The question was which of 11 crystals of space group I4/mmm that contain nickel had a maximum atomic spin moment of 3.15 μB, within 0.09 μB. The maximum atomic spin moment was calculated for one candidate at a time with PBE in SIESTA. Structural relaxation had been done beforehand with PBEsol. The density of states near the Fermi level of each candidate, known from earlier calculations, was as follows.

| candidate | DOS within 0.2 eV of the Fermi level (states/eV per atom) |
|---|---|
| Fe2NiPt | 0.585 |
| Fe3Ni2 | 1.407 |
| Fe2Ni | 0.751 |
| Ni2Pt | 1.564 |
| Ni2Pd | 1.602 |
| Fe2CoNi2 | 0.980 |
| Ni2Cu | 1.396 |
| MnGaNi2 | 0.425 |
| Fe2CoNi | 0.966 |
| FeNi3 | 0.966 |
| Co2NiCu | 1.142 |

Among crystals of space group I4/mmm that contain nickel, a higher density of states near the Fermi level had mostly gone with a smaller maximum atomic spin moment in earlier results. The choice was guided by this.

For the first candidate, Fe3Ni2, the result was 2.82 μB.

Since the value fell short of the target, the next candidate was Co2NiCu, with a lower density of states near the Fermi level of 1.142 states/eV per atom. Its result was 1.68 μB.

Co2NiCu went against the expected trend, moving away from the target, which showed that more than the density of states near the Fermi level mattered. A candidate with a lower density of states near the Fermi level was needed because the result was too low. Fe2NiPt, with 0.585 states/eV per atom, gave 2.74 μB.

The result was too low, so a crystal with a lower density of states near the Fermi level was taken next: MnGaNi2, whose density of states near the Fermi level is 0.425 states/eV per atom. It gave 3.16 μB.

As this crystal met the target of 3.15 μB, it was taken as the result of the search.